### Finding the biaxial strain in the (001) plane that gives CoNi2Si2Ge (Pm) the wanted density

The goal is a density of 6.89 g/cm³, within 0.01 g/cm³, for CoNi2Si2Ge (Pm). The setting to adjust is the biaxial strain in the (001) plane, and each run uses PET-OMat-S in UPET 0.3.1. Keep in mind that calculations are possible at -1.5, 0, +1.5 and +3 % only.

At 0 %, the first run gives 7.01 g/cm³.

So far the result is too high, and it is known that stretching a crystal usually lowers its density. The search therefore continues with +1.5 % and obtains 6.95 g/cm³.

Next, a linear estimate from the last two runs gives about +3.0 %, so the run is made at +3 %. It gives 6.89 g/cm³.

That is close enough to 6.89 g/cm³ to lie within the tolerance, so the search stops after three runs.